## Finding the strain along [100] under uniaxial stress that gives Sn2Pb3S5 (C2/m) a chosen transverse strain

Here we look for the strain along [100] under uniaxial stress at which the transverse strain of Sn2Pb3S5 (C2/m) equals −0.497 %, within 0.050 %, based on r2SCAN calculations in VASP 6.6.1. Runs are available only at the following settings: -1.6, -0.8, +0.8 and +1.6 %.

Starting at −1.6 %, the calculation gives 0.531 %. Going to −0.8 % is the natural next step, because the value is too high and a crystal that is stretched in one direction usually shrinks across it. The run at −0.8 % gives 0.263 %. A linear estimate from the last two runs points to about +1.47 %. The run is made at +1.6 %, the nearest available setting, and yields −0.527 %. So the answer is +1.6 %, which gives −0.527 %. It took three runs to get there.

Each run described above appears in the table below, in the order in which it was carried out.

```
strain (%)  transverse strain (%)
−1.6                        0.531
−0.8                        0.263
1.6                        −0.527
```